# Candidates for a target Debye temperature among crystals of space group P6_3mc

This memo records a search among 12 crystals of space group P6_3mc for a Debye temperature of 302.6 K within 20.0 K, calculating one candidate at a time with PET-MAD-S 1.6 in UPET.

The table below gives the mean atomic mass of every candidate, which is known beforehand.

| candidate | mean atomic mass (u) |
|---|---|
| TaSiC2 | 58.3 |
| Hg2SeS | 128.1 |
| ScGaAu | 103.9 |
| CsSnAs | 108.8 |
| TiSiC2 | 25.0 |
| HfSiC2 | 57.6 |
| K6MgTe4 | 69.9 |
| ScAuC | 84.6 |
| KSnP | 62.9 |
| ZrSiC2 | 35.8 |
| NaSnSb | 87.8 |
| SrCaMg4 | 37.5 |

Earlier results for crystals of space group P6_3mc show that a higher mean atomic mass mostly goes with a lower Debye temperature. This guides the choice among crystals of space group P6_3mc.

Candidate 1: CsSnAs. Result: 169.3 K. To raise the value, a crystal with a lower mean atomic mass is taken: NaSnSb, at 87.8 u. Its result is 187.3 K. The last value is too low. Moving to a lower mean atomic mass, the next candidate is K6MgTe4, with 69.9 u. It gives 149.9 K. The rule of thumb fails for K6MgTe4, whose result moved away from the target. The mean atomic mass is not the sole influence. Further candidates follow. To raise the value, a crystal with a lower mean atomic mass is taken: SrCaMg4, at 37.5 u. Its result is 310.9 K. This is the crystal sought, and the search ends.